This search goes through 9 films that contain sulfur looking for an ionisation energy of 6.7 eV within 0.1 eV. The ionisation energy of each candidate comes from a separate r2SCAN calculation in VASP 6.6.1.

Earlier calculations give the band gap of all candidates, collected in the following table.

| candidate | crystal structure | film | band gap (eV) |
|---|---|---|---|
| Ga4CdBi4S(010) | R3m | 8.9 Å | 0.74 |
| InCdSbS(11-20) | R3m | 6.6 Å | 1.44 |
| AlCuS2(110) | I-42d | 5.6 Å | 1.33 |
| InAgS2(010) | Pna2_1 | 8.2 Å | 1.65 |
| PbS(110) | rock salt | 12.5 Å | 1.43 |
| MgS2(11-20) | R-3m | 5.9 Å | 1.44 |
| KCSN(010) | Pbcm | 16.4 Å | 4.63 |
| Na3SbS4(001) | I-43m | 7.1 Å | 2.70 |
| Ag3PS4(100) | Pmn2_1 | 15.1 Å | 2.01 |

For films that contain sulfur, earlier calculations suggest that band gap and ionisation energy tend to rise together. The choice of the next candidate follows this trend. First up is InCdSbS(11-20). The calculation gives an ionisation energy of 5.3 eV. Too low, so we pick a candidate with a larger band gap. Na3SbS4(001) has 2.70 eV and gives 6.7 eV. That matches 6.7 eV within the tolerance, so this crystal is the one, found after two runs.